**Finding the share of Rb replaced by Cs that gives RbBr (rock salt) the wanted Debye temperature**

This part looks for the share of Rb replaced by Cs that gives RbBr (rock salt) a Debye temperature of 114.7 K, within 1.0 K. All runs use PET-OMAD-S in UPET. The workflow supports runs at 0, 25, 50, 75 and 100 % and at no other settings.

Our first run is at 50 % and gives 122.2 K. We are above the target but do not yet know which way to go, so we also run at 25 %. That gives 131.4 K.

Following a straight line through the last two runs, the target falls at about 70 %. So the next run is at 75 %, the nearest available setting, giving 117.6 K. The last step helped but did not go far enough, so we move on to 100 %. The result there is 111.4 K. No available setting meets the target. The neighbouring settings 75 % and 100 % bracket 114.7 K, yet both miss the tolerance. Of the two, 75 % comes closest at 117.6 K, and linear interpolation puts the target at about 87 %.